The biaxial strain in the (0001) plane at which ZrRuN2 (R-3m) reaches a chosen strain normal to the plane

The target is a strain normal to the plane of -1.57 % for ZrRuN2 (R-3m), with a tolerance of 0.20 %, and the setting to be varied is the biaxial strain in the (0001) plane. The calculations are done with PBE in Quantum ESPRESSO 7.5. It should be kept in mind that the runs are restricted to the settings -2, -1, +1 and +2 %.

At -1 %, the first run gives a value of 0.79 %. So far the value is too high. Since a crystal that is stretched in a plane usually gets thinner across it, the next setting should lie on the side that corrects this, and +2 % was chosen. It gave -1.54 %. The result of -1.54 % at +2 % is within the tolerance, and +2 % is taken as the answer. In all, two runs were needed.